Let us find the uniaxial strain along x at which Ga2O3 (corundum) reaches a volume per atom of 9.48 Å³, to within 0.01 Å³. We try settings one at a time, calculating each with the unnamed plane-wave code at the LDA level. Only the settings 0, +0.75, +1.5, +2.25 and +3 % are open to us, so we work with these.

We start at 0 %. The result is 9.41 Å³.

The value so far is too low. Since stretching a crystal usually gives it more volume, the next setting should be +0.75 %. It gives 9.48 Å³. The result falls within the tolerance, so the search is finished after two runs.